We want the pressure at which ZrTiO4 (P-4m2) has a minimum direct gap of 3.495 eV, to within 0.005 eV, and we find it with mBJ calculations in VASP. The structures themselves were not relaxed in these calculations. That step had been done earlier with PBEsol. Results can be obtained for 0, 2, 4, 6 and 8 GPa and nothing in between.

We start at 6 GPa and get 3.519 eV. That is too high, and a single run does not show which way to go, so the next run is at 8 GPa. It gives 3.544 eV. On a straight line through the last two points, the target sits at about 4.1 GPa. The closest setting available is 4 GPa, with a result of 3.496 eV. This meets the target of 3.495 eV within the tolerance, so no further runs are needed. In all, the search took three runs.